Objective: one of 12 crystals of space group I-42d with a band gap of 0.70 eV, to within 0.10 eV. Method: LDA in VASP, one candidate per run. From earlier calculations, the candidates have the following mean nearest-neighbour distances:

```
candidate  mean nearest-neighbour distance (Å)
BeSiN2                                   1.742
BeCN2                                    1.528
MgSiAs2                                  2.410
MgGeAs2                                  2.464
TiZnN2                                   1.933
Mg2SO                                    2.085
ZnSnP2                                   2.381
YAgTe2                                   2.782
CdGeP2                                   2.378
AgPN2                                    1.808
AuBS2                                    2.062
MgZnO2                                   1.923
```

For crystals of space group I-42d, a smaller band gap is mostly found together with a larger mean nearest-neighbour distance, according to earlier results. Candidates are chosen accordingly.

Initial candidate: TiZnN2, with 1.56 eV.

This is above the target, so the next candidate has a larger mean nearest-neighbour distance: CdGeP2, with a mean nearest-neighbour distance of 2.378 Å. It gives 0.82 eV.

A linear estimate in mean nearest-neighbour distance gives about 2.450 Å. The best match left is MgGeAs2 (2.464 Å), with 0.73 eV.

This crystal is therefore identified as the one sought, and no further candidates are examined.